**Locating a chosen effective electron mass among crystals of three elements**

This section searches 13 crystals of three elements for a crystal with an effective electron mass of 0.350 mₑ, to within 0.020 mₑ. Each candidate in turn is calculated in VASP 6.6.1 with r2SCAN. For every candidate the band gap is already known from earlier calculations. The table below collects these values.

```
candidate  structure  band gap (eV)
Ag2ICl          P3m1           1.37
GeSn3O8         Pmmm           1.54
Al8As5P3          P2           1.74
ScTaO4         I-4m2           3.21
Zn3Se2S       Cmc2_1           2.20
Sr2OF2          Cmmm           3.28
AlIn2As3       I-4m2           0.79
TiSnS4         P-4m2           0.64
Sc2InN3        P-3m1           1.41
KAgCl2         P-3m1           3.17
In2BN3          P3m1           0.51
In3SbP2         Imm2           0.32
SiSn3O8         Immm           2.25
```

In the search that follows, one guide is the trend seen earlier for crystals of three elements: where the band gap is larger, the effective electron mass is mostly larger as well. The search starts with Sc2InN3. Its effective electron mass is 0.539 mₑ. Being too high, the value points to a smaller band gap. Accordingly, In3SbP2 (0.32 eV) is calculated next, giving 0.039 mₑ. The linear estimate from the last two results is a band gap of about 1.00 eV. Closest to this among those left is AlIn2As3 at 0.79 eV, giving 0.056 mₑ. This is too low, so a crystal with a larger band gap comes next: Ag2ICl, with 1.37 eV. It gives 0.269 mₑ. In this case the search yields no crystal that meets the requirement. According to the calculations and the rule that directed the choice of candidates, the band gap sought lies between 1.37 eV and 1.41 eV. None of the untried crystals has a value there. The closest of the results, 0.269 mₑ, was obtained for Ag2ICl in the course of four runs.